# Searching crystals of space group F-43m that contain oxygen for a crystal with a chosen lattice parameter a

One of 13 crystals of space group F-43m that contain oxygen is wanted with a lattice parameter a of 7.595 Å, within 0.020 Å. Candidates are calculated one at a time with LDA, using GPAW. Each candidate comes with a known mean atomic mass, collected in the table below.

| candidate | mean atomic mass (u) |
|---|---|
| BaSrNbAlO6 | 44 |
| LaTiAlGeO6 | 38 |
| BeMoO4 | 28 |
| KBaZrNbO6 | 46 |
| SrLaTiAlO6 | 40 |
| HfSiO4 | 45 |
| SiGeO4 | 27 |
| Hg4TeO7 | 87 |
| TiSiO4 | 23 |
| BeWO4 | 43 |
| BaSrTaAlO6 | 53 |
| BaSrZrSnO6 | 53 |
| LaTiAlSnO6 | 43 |

For crystals of space group F-43m that contain oxygen, previous calculations show that those with a higher mean atomic mass usually also have a larger lattice parameter a, and the search makes use of this trend.

The first candidate is BeWO4, and its lattice parameter a comes out at 7.740 Å. That is too high, so the next candidate should have a lower mean atomic mass: LaTiAlGeO6, with 38 u. It gives 7.543 Å. Following a straight line through the last two points leads to a mean atomic mass of about 39 u. The best match left is SrLaTiAlO6, with 40 u, and the calculation returns 7.601 Å. This result is close enough to the target of 7.595 Å, which makes this crystal the one sought.